**Screening single layers by ionisation energy**

Among 8 single layers, we seek one with an ionisation energy of 5.87 eV, allowing a deviation of 0.04 eV. Each candidate is calculated separately with RPBE, using Quantum ESPRESSO.

Earlier calculations supply the mean nearest-neighbour distance of the candidates, and the table below gathers these values.

| candidate | mean nearest-neighbour distance (Å) |
|---|---|
| WMoTe4 | 2.7575 |
| MoS2 | 2.4233 |
| MoTe2 | 2.7554 |
| WMoSe4 | 2.5554 |
| VS2 | 2.3813 |
| MoSe2 | 2.5591 |
| InSe | 2.7070 |
| InTe | 2.8881 |

For single layers, earlier results show that the mean nearest-neighbour distance and the ionisation energy mostly move in opposite directions, with a larger mean nearest-neighbour distance usually meaning a lower ionisation energy. This pattern guided which candidates were tried.

For MoSe2, the first crystal tried, the result is 5.23 eV. To bring the value up, the search turns to VS2, which has a smaller mean nearest-neighbour distance of 2.3813 Å. Its result is 5.87 eV. This crystal is therefore the one the search was looking for, found after two runs.